## Searching over the strain along [0001] under uniaxial stress for a wanted uniaxial stress of LiC6 (P6/mmm)

We look for the strain along [0001] under uniaxial stress at which LiC6 (P6/mmm) has a uniaxial stress of −1.217 GPa. A result within 0.100 GPa of this counts as a match. All runs use r2SCAN in VASP. It helps to know from the start that runs are possible only at -1.6, -0.8, +0.8 and +1.6 % and at no setting in between.

To start, we run the calculation at +1.6 %. It gives 1.215 GPa. Let us use what we know from physics. The current value is too high, and more stretching needs more tensile stress. That points us toward +0.8 %, and the calculation gives 0.633 GPa. The last two runs define a straight line, and that line reaches the target near −1.74 %. The closest setting on offer is −1.6 %. It gives −1.286 GPa. That result lies within the tolerance, and we can stop here. The search took three runs.